Target: a substitution energy of 2.08 eV (tolerance 0.09 eV) among 13 indium-doped crystals. I run r2SCAN in VASP on one candidate after another. Table of distance to the site's neighbours for the candidates, taken from earlier calculations:

\begin{tabular}{lrrr}
\hline
candidate & crystal structure & defect & mean distance to neighbours (Å) \\
\hline
ScTaSi2O8 & I-4m2 & In-doped, cell of 36 atoms & 1.9557 \\
Ti2AlN & P6\_3/mmc & In-doped, cell of 32 atoms & 2.9333 \\
Zn2TeSe & R3m & In-doped, cell of 28 atoms & 2.7562 \\
SiGe4SnN8 & I-4 & In-doped, cell of 28 atoms & 2.1050 \\
NiSi & P2\_13 & In-doped, cell of 32 atoms & 2.5646 \\
SnSiO4 & P-42\_1m & In-doped, cell of 24 atoms & 2.1067 \\
Hf3Si3N8 & C2 & In-doped, cell of 28 atoms & 2.2139 \\
MgGeAs2 & I-42d & In-doped, cell of 32 atoms & 2.6160 \\
TiNb2MoSi8 & C222 & In-doped, cell of 24 atoms & 2.8981 \\
Li5Tl2 & R-3m & In-doped, cell of 28 atoms & 3.0641 \\
MgSnSb2 & R3m & In-doped, cell of 28 atoms & 2.8888 \\
BaZnSbF & P4/nmm & In-doped, cell of 32 atoms & 2.8583 \\
HfSn3S8 & R-3m & In-doped, cell of 24 atoms & 2.6336 \\
\hline
\end{tabular}

For indium-doped crystals, earlier results suggest that the substitution energy is mostly lower where the distance to the site's neighbours is larger. I pick candidates on that basis. For In-doped MgSnSb2, the first candidate, the substitution energy is -0.21 eV. Too low. I switch to a smaller distance to the site's neighbours, choosing In-doped MgGeAs2 at 2.6160 Å: 0.35 eV. Since the value is too low, I pick In-doped Hf3Si3N8, whose distance to the site's neighbours is smaller at 2.2139 Å. Result: 2.05 eV. This is the crystal sought. Search finished after three runs.